# The biaxial strain in its plane required for a chosen band gap in SnSeS (single layer)

We wish to determine the biaxial strain in its plane for which SnSeS (single layer) has a band gap of 0.950 eV, allowing a tolerance of 0.010 eV. Each trial is a calculation with PBEsol+SOC, carried out in FLEUR MaX-R8.1. It should be mentioned that the crystal structures had been relaxed with PBE before these values were calculated. Only the settings 0, +1.5, +3 and +6 % may be used for runs. Intermediate values are not accessible.

A first calculation at +1.5 % gives a value of 0.860 eV.

The result lies below the target. To learn in which direction to move, we make a second run at +6 % and obtain 1.057 eV.

A linear estimate from the last two results places the target near +3.6 %. We therefore run at +3 %, the nearest setting available, and obtain 0.947 eV.

This lies within the tolerance of the target, and the search ends here after three runs.